Locating the pressure at which AlCu2Ag (F-43m) reaches a target lattice parameter a

We want to find the pressure at which AlCu2Ag (F-43m) has a lattice parameter a of 6.12 Å, give or take 0.01 Å. The runs use EAM in LAMMPS 22 Jul 2025. The choice is limited to 0, 1.5, 3 and 6 GPa. Runs at other settings are not possible.

Our starting point is 0 GPa, which gives 6.15 Å.

The result so far is too high, and pressure usually shortens the lattice parameters. On that basis the search continues with 1.5 GPa, which returns 6.12 Å.

This meets the target of 6.12 Å within the tolerance, so no further runs are needed.